At which biaxial strain in the plane normal to [001] does the volume per atom of InSb (rock salt) come to 29.5 Å³, within 0.2 Å³? We answer this with r2SCAN calculations in the unnamed plane-wave code. Runs are available at -4.25, -0.27, 0, +3.01 and +4.18 % and at no other setting.

At 0 %, the first calculation yields 28.2 Å³. With the value too low, the study turns to the side that the physics favours, because stretching a crystal usually gives it more volume. It runs +3.01 % and obtains 29.6 Å³. That meets the target of 29.5 Å³ within the tolerance, and the search stops after two runs. An interpolation between the runs places exactly 29.5 Å³ at about +2.795 %.